**Finding the share of Ga replaced by Gd that gives Ga2O3 (C2/m) a chosen formation energy**

Using SevenNet-0 in SevenNet 0.13.0, we look for the share of Ga replaced by Gd at which Ga2O3 (C2/m) has a formation energy of -2.9942 eV/atom, give or take 0.0800 eV/atom. In this workflow the setting can take the values 0, 25, 50, 75 and 100 % and nothing in between.

We start at 100 % and obtain -3.4695 eV/atom.

With the first result too low and the first setting already at the edge of the range, there is only one direction left to search. Running 75 % next gives -2.9636 eV/atom.

That is close enough to -2.9942 eV/atom to fall within the tolerance, and the search stops after two runs.

Exactly -2.9942 eV/atom would correspond to about 76.5 %, interpolated between the runs.